# Screening films that contain zinc for a target ionisation energy

We search 9 films that contain zinc for an ionisation energy of 6.5 eV, within 0.1 eV, with one PBEsol calculation in GPAW per candidate. Earlier calculations give the following values of band gap for the candidates.

| candidate | crystal structure | film | band gap (eV) |
|---|---|---|---|
| Zn2TeS(11-20) | R3m | 6.1 Å | 1.7 |
| MnZnS2(11-20) | P3m1 | 7.7 Å | 0.4 |
| Zn2PI(11-20) | R3m | 6.0 Å | 2.0 |
| ZnCd2S3(100) | C2 | 6.0 Å | 1.9 |
| ZnSiN2(11-20) | P3m1 | 9.1 Å | 1.1 |
| ZnCdSe2(010) | Pmc2_1 | 14.4 Å | 1.3 |
| ZnGeP2(110) | I-42d | 3.8 Å | 1.3 |
| CaZn2Sb2(11-20) | P-3m1 | 6.6 Å | 0.4 |
| HfZnO3(11-20) | R3c | 7.9 Å | 2.9 |

Previous results for films that contain zinc link a larger band gap mostly to a higher ionisation energy, and the choice is based on this. MnZnS2(11-20) comes first and gives 5.0 eV. Since the result is too low, we turn to a larger band gap and take Zn2PI(11-20) (2.0 eV). It gives 5.6 eV. Too low. The next candidate has a larger band gap: HfZnO3(11-20), at 2.9 eV, gives 6.5 eV. After three runs, HfZnO3(11-20) meets the target with 6.5 eV.